A search was made for the biaxial strain in the (0001) plane at which the volume per atom of SrMg2Sb2 (P-3m1) equals 29.5 Å³ to within 0.1 Å³, using r2SCAN as implemented in VASP. Calculations are available only at -2, -1, 0, +1 and +2 %, so the search is confined to these settings.

The first calculation, at +2 %, gives 31.3 Å³. It is known that stretching a crystal usually gives it more volume. As the result so far was too high, the search continued with 0 %, yielding 30.4 Å³. A linear estimate based on the two most recent runs places the target near −2.0 %, so the next calculation is made at −2 %, the closest available setting. It yields 29.6 Å³. This is close enough to the target of 29.5 Å³, and the search ended after three runs.